The task is to find, among 13 crystals that contain scandium, a crystal whose maximum zone-centre phonon frequency without LO shift is 784.11 cm⁻¹ within 20.00 cm⁻¹. The calculations use SevenNet-0+D3(BJ) in SevenNet. They are done one candidate at a time.

Each candidate's mean atomic mass is known in advance, as follows:

| candidate | structure | mean atomic mass (u) |
|---|---|---|
| ScGa2BiO6 | R3 | 48.94 |
| Sc2SiGeO7 | Cm | 27.51 |
| Sc2Br3Cl3 | R3 | 54.50 |
| ScGa2Cu3O6 | C2/m | 39.25 |
| ScAlGaInO6 | R3 | 35.25 |
| YScN2 | P4/mmm | 40.47 |
| Sr2ScTaO6 | C2/m | 49.71 |
| KScZr2O6 | Amm2 | 36.25 |
| LaScAl2O6 | R32 | 33.38 |
| La2ScAlO6 | C2/m | 44.58 |
| ScAl2BiO6 | P2_1/c | 40.39 |
| ScBi2SbTe4Se2 | Pm | 125.30 |
| ScIn3O6 | P-3m1 | 48.54 |

Earlier results for crystals that contain scandium show a trend. Those with a higher mean atomic mass mostly have a lower maximum zone-centre phonon frequency without LO shift. We use this to guide the choice.

First candidate: Sc2SiGeO7, with a maximum zone-centre phonon frequency without LO shift of 1054.50 cm⁻¹. Too high. The next choice is Sc2Br3Cl3, whose mean atomic mass is higher, at 54.50 u. Its result is 284.07 cm⁻¹. Drawing a straight line through the last two results gives about 36.98 u for the mean atomic mass. Of those left, KScZr2O6 (36.25 u) is nearest: 787.63 cm⁻¹. This crystal is the one sought. The search took three runs.